Problem: which of 10 films that contain carbon has an ionisation energy of 4.920 eV, within 0.030 eV? The ionisation energy is calculated with PBE in VASP, one candidate at a time. All structures come from an earlier relaxation with PBEsol, a different method.

Given data: the band gap of every candidate, taken from earlier calculations.

| candidate | crystal structure | film | band gap (eV) |
|---|---|---|---|
| Si2GeC(100) | Pmn2_1 | 10.1 Å | 0.30 |
| CaC2(010) | C2/c | 8.2 Å | 2.00 |
| Si6Ge3C(010) | Cm | 7.5 Å | 0.18 |
| Si4GeC(010) | Imm2 | 3.6 Å | 0.19 |
| KLaC2O6(100) | Pmn2_1 | 10.2 Å | 3.53 |
| Ge3C(11-20) | R3m | 3.6 Å | 0.52 |
| Si7C(11-20) | P3m1 | 9.1 Å | 0.46 |
| SnC(10-10) | P6_3mc | 6.2 Å, H-capped | 2.13 |
| Si3Ge3SnC(010) | Cm | 3.8 Å | 0.66 |
| Si3Ge2C(100) | Imm2 | 3.6 Å | 0.80 |

For films that contain carbon, earlier results suggest that a larger band gap mostly comes with a higher ionisation energy. The candidates are picked with this in mind.

Starting with Si3Ge2C(100), the result is 4.995 eV. To bring the value down, Si3Ge3SnC(010) is taken next, since its band gap is smaller (0.66 eV). The result is 4.892 eV. That matches the target of 4.920 eV, and the search stops after two runs.